### Screening single layers by ionisation energy

The search is among 10 single layers. The target is an ionisation energy of 5.105 eV, within 0.050 eV. Calculations are made singly, with LDA in Quantum ESPRESSO. Relaxation of the structures was done beforehand, with rev-vdW-DF2.

The band gap of each candidate is known from earlier calculations. The values are listed below.

```
candidate      band gap (eV)
MoTe2                    1.1
GeSnO2                   1.7
Sn2TeSe                  0.3
WS2                      1.9
WMoTe4                   1.1
GeSnTe2                  0.7
WTe2                     1.1
WSe2                     1.6
MoO3                     1.6
Ti2Tl2AsPSe10            0.9
```

Earlier results for single layers show that those with a larger band gap mostly have a higher ionisation energy. This is used to guide the choice. The first candidate is WS2. Its ionisation energy comes out as 5.946 eV. The result is too high. A smaller band gap is therefore sought. WSe2 is chosen (1.6 eV), and it gives 5.370 eV. Too high a value is found. Next comes MoTe2, whose band gap is smaller, at 1.1 eV. The result is 5.091 eV. The target of 5.105 eV is met by this crystal. The search stops here.